For MoSe2 (P6_3/mmc), the biaxial strain in the (0001) plane giving a strain normal to the plane of -0.347 % (within 0.080 %) is determined by a series of LDA runs in CP2K. No settings other than -1.5, -0.75, +0.75 and +1.5 % were considered in the runs.

A first run at -0.75 % gives 0.400 %. It is known that a crystal that is stretched in a plane usually gets thinner across it. As the current value is too high, +1.5 % is run next and gives -0.794 %. The target is estimated at about +0.66 % by a straight line through the last two points. A run at +0.75 %, the nearest available setting, gives -0.399 %. This is within the tolerance, and the search is ended.